Finding the share of Te replaced by S at which AlTe (rock salt) reaches a target Poisson's ratio

For AlTe (rock salt), the share of Te replaced by S giving a Poisson's ratio of 0.2781 within 0.0030 is located with PET-OMat-S calculations in UPET 0.3.1. Runs exist for 0, 25, 50, 75 and 100 % and for no other setting.

The calculation at 50 % comes first and gives 0.3022. The result is above the target. To find the direction, a second run is made at 0 %, which gives 0.2693. A linear estimate from the last two runs puts the target at about 13 %. The nearest setting available is 25 %, which gives 0.2761. This lies within tolerance, so the search stops after three runs.